**Searching over the biaxial strain in the (001) plane for a wanted density of Fe2Ni (I4/mmm)**

We look for the biaxial strain in the (001) plane at which Fe2Ni (I4/mmm) has a density of 8.07 g/cm³. A result within 0.01 g/cm³ of this counts as a match. All runs use MEAM in LAMMPS 22 Jul 2025. It helps to know from the start that runs are possible only at -2, -1, 0, +1 and +2 % and at no setting in between.

Our first calculation is at 0 %, and the result is 8.12 g/cm³. At this point the result is too high. Here a basic fact helps us: stretching a crystal usually lowers its density. Following it, we choose +2 % for the next run and obtain 8.02 g/cm³. A linear estimate from the last two runs puts the target at about +1.0 %. The nearest setting we can use is +1 %, which gives 8.07 g/cm³. This is within the tolerance, so we stop. In total the search needed three runs.

The following table gathers the runs we have just walked through, from first to last.

```
strain (%),density (g/cm³)
0,8.12
2,8.02
1,8.07
```